Our goal is a crystal with a density of states near the Fermi level of 0.61 states/eV per atom, within 0.02 states/eV per atom, among 11 crystals that contain tungsten. With LDA in FLEUR, we calculate one candidate at a time until we find one. Before these calculations, all structures were relaxed with a different method, PBEsol.

Below you find the mean atomic mass of each candidate, taken as known before the search starts.

```
candidate                 mean atomic mass (u)
VWSi3Ge (Amm2)                            65.3
TiWN2 (P-3m1)                             64.9
WMo (P4/nmm)                             139.9
WN (wurtzite)                             98.9
RuW (P4/mmm)                             142.5
WMo3 (Cmmm)                              117.9
WSi2 (I4/mmm)                             80.0
CrAlW2N2 (P4mm)                           79.1
HfNb2WN4 (P-6m2)                          75.5
CuWO3 (cubic perovskite)                  59.1
TiAl6W (P4/mmm)                           49.2
```

Among crystals that contain tungsten, earlier results show that the density of states near the Fermi level is mostly higher when the mean atomic mass is higher, which gives us a sensible order in which to test the candidates. We start with HfNb2WN4, whose density of states near the Fermi level comes out as 0.34 states/eV per atom. Since we are below the target, the next candidate should have a higher mean atomic mass. We choose WMo3, whose mean atomic mass is 117.9 u, and get 0.61 states/eV per atom. This is the crystal we wanted, found after two runs.